For SiGeO4 (Pmn2_1), the shear strain between [001] and [100] is varied until the mean nearest-neighbour distance comes to 1.7902 Å, within 0.0009 Å. The calculations use r2SCAN in the unnamed code. The choice of setting is restricted to 0, +1.5, +3 and +4.5 %.

A first calculation at 0 % yields 1.8081 Å.
Because the first run sat at the edge of the range and its value was too high, the search can only move in one direction. +1.5 % is next and yields 1.8027 Å.
A straight line through the last two runs reaches the target at about +5.0 %. The nearest available setting is +4.5 %, which gives 1.7904 Å.
That meets the target of 1.7902 Å. Search complete.